## Finding the strain along [11-20] under uniaxial stress that gives WMoS4 (P-6m2) a chosen density

For WMoS4 (P-6m2), what strain along [11-20] under uniaxial stress gives a density of 6.64 g/cm³ within 0.01 g/cm³? Calculations with GFN1-xTB, done in tblite, will tell us. Runs were not possible at arbitrary settings. We could use -2.4, -1.2, +1.2 and +2.4 % and no others.

At −1.2 %, the starting point, the calculation yields 6.58 g/cm³. The result so far is too low. Since stretching a crystal usually lowers its density, the next setting should lie on the side that corrects this, so we ran −2.4 %, which gave 6.63 g/cm³. The value is within the tolerance, which completes the search after two runs.